Tuning the lattice parameter a of Zr2Ge2TeO (P4mm) by pressure

Objective: find the pressure at which the lattice parameter a of Zr2Ge2TeO (P4mm) reaches 3.531 Å within 0.004 Å. Each run is a MACE-MPA-0 calculation in MACE 0.3.16. Runs are available only at the following settings: 0, 2.5, 5, 7.5 and 10 GPa.

At 10 GPa, the calculated value is 3.446 Å. As pressure usually shortens the lattice parameters, a value that is too low indicates on which side to continue. The next run uses 7.5 GPa and yields 3.463 Å. A straight line through the two most recent results crosses the target at approximately −2.5 GPa. Calculated at 0 GPa: 3.533 Å. The result agrees with the target of 3.531 Å within the tolerance. The search is complete after three runs.